At which share of Mg replaced by Ge does the density of Mg3ZnO4 (Cmmm) come to 4.271 g/cm³, within 0.070 g/cm³? This is answered with PBE in VASP. The available runs are limited to 0, 33.3, 66.7 and 100 %.

A first run is made at 33.3 %. The result is 4.809 g/cm³. The value is too high. The direction is not yet known. A second run at 100 % gives 5.668 g/cm³.

The value moved away from the target. So the next run is at 0 %, on the other side. It gives 4.313 g/cm³. This meets the target of 4.271 g/cm³ within the tolerance. The search is complete.